The task is to find which of 14 crystals that contain molybdenum has a density of 5.39 g/cm³, within 0.30 g/cm³. The density is calculated for one candidate at a time, with PW91 in GPAW 26.7.0. The table below gives the known mean atomic mass of each candidate.

\begin{tabular}{lrr}
\hline
candidate & structure & mean atomic mass (u) \\
\hline
NbWMo & P3m1 & 124.2 \\
NiMo3 & Cu3Au type & 86.6 \\
TiMo2Si6 & C222 & 45.4 \\
WMoO6 & P4mm & 47.0 \\
WMo3 & Fm-3m & 117.9 \\
Ga2Mo & P6\_3/mmc & 78.5 \\
MoC & rock salt & 54.0 \\
CaMoO3 & cubic perovskite & 36.8 \\
MoTeO6 & P4mm & 39.9 \\
W3Mo & Fm-3m & 161.9 \\
TaMoC2 & P4/mmm & 75.2 \\
Sr2CaMoO6 & Fm-3m & 40.7 \\
TiMoN2 & P-3m1 & 43.0 \\
MoN & WC type & 55.0 \\
\hline
\end{tabular}

Earlier results cover crystals that contain molybdenum. In them, a higher density usually accompanies a higher mean atomic mass. That trend guides which candidate comes next.

The search starts with CaMoO3. The result is 4.97 g/cm³. The result is below the target. So a crystal with a higher mean atomic mass comes next: Sr2CaMoO6, at 40.7 u. It yields 4.72 g/cm³. For Sr2CaMoO6, the value went the wrong way. The rule of thumb failed here. The mean atomic mass alone does not decide. The search continues. Since the result falls short of the target, the next candidate has a higher mean atomic mass. This is WMoO6 (47.0 u), which gives 5.42 g/cm³. The match is found. The search ends here, after three runs.